Strain along [010] under uniaxial stress needed for a given volume per atom of PtRhO4 (Cmmm)

For PtRhO4 (Cmmm), the strain along [010] under uniaxial stress is adjusted until the volume per atom comes to 11.173 Å³, within 0.010 Å³. The volume per atom is calculated with MACE-MPA-0 in MACE 0.3.16. Runs are available only at -1.5, -0.75, 0, +0.75 and +1.5 %.

The first setting is +0.75 %. It gives 11.203 Å³. So far the result is too high. Because stretching a crystal usually gives it more volume, the search moved to -0.75 %. That run gave 11.092 Å³.

A straight line through the last two results meets the target near +0.34 %. The run at 0 % gives 11.146 Å³. The settings 0 % and +0.75 % are neighbours. The target of 11.173 Å³ lies between their results. Neither result is within the tolerance. The closer one is 0 %, with 11.146 Å³. A straight line between the two results reaches the target at about +0.36 %.

The following table gives every run from the text above. The rows follow the order of the runs.

| strain (%) | volume per atom (Å³) |
|---|---|
| 0.75 | 11.203 |
| -0.75 | 11.092 |
| 0 | 11.146 |